# Searching crystals with the antifluorite structure for a wanted minimum optical phonon frequency

Which of 10 crystals with the antifluorite structure has a minimum optical phonon frequency of 100.36 cm⁻¹, within 7.00 cm⁻¹? I calculated the minimum optical phonon frequency for one candidate at a time, using PET-OMAD-S in UPET 0.3.1.

For each candidate, the volume per atom is known from previous calculations:

| candidate | volume per atom (Å³) |
|---|---|
| In2Rh | 20.77 |
| Al2Cu | 15.66 |
| Be2C | 6.69 |
| Ga2Pt | 17.28 |
| Zn2Pb | 22.78 |
| In2Ag | 23.42 |
| Al2Pd | 17.03 |
| Al2Ru | 16.26 |
| In2Pt | 21.58 |
| Al2Pt | 17.07 |

Among crystals with the antifluorite structure, a larger volume per atom has mostly gone with a lower minimum optical phonon frequency in earlier results. That guided the choice here.

The first candidate is Al2Pt, with a minimum optical phonon frequency of 239.51 cm⁻¹. Since the value is too high, the next choice is In2Pt, whose volume per atom is larger at 21.58 Å³. The result is 134.90 cm⁻¹. A linear estimate through the last two results puts the volume per atom at about 23.07 Å³. The nearest remaining crystal, Zn2Pb at 22.78 Å³, gives 99.64 cm⁻¹. This is the crystal I was looking for, so the search ends here.